The question here is at which biaxial strain in the (100) plane the density of NaLaTi2O6 (P4/mmm) reaches 4.94 g/cm³, within 0.01 g/cm³. We answer it with calculations using PBEsol in VASP 6.6.1. Keep in mind that runs exist for -2, -1, 0, +1 and +2 % only.

At 0 %, the first run gives 5.08 g/cm³.

Given that the value is too high and that stretching a crystal usually lowers its density, the appropriate next setting is +2 %. It yields 4.94 g/cm³. The result lies within the tolerance, and no further runs are needed.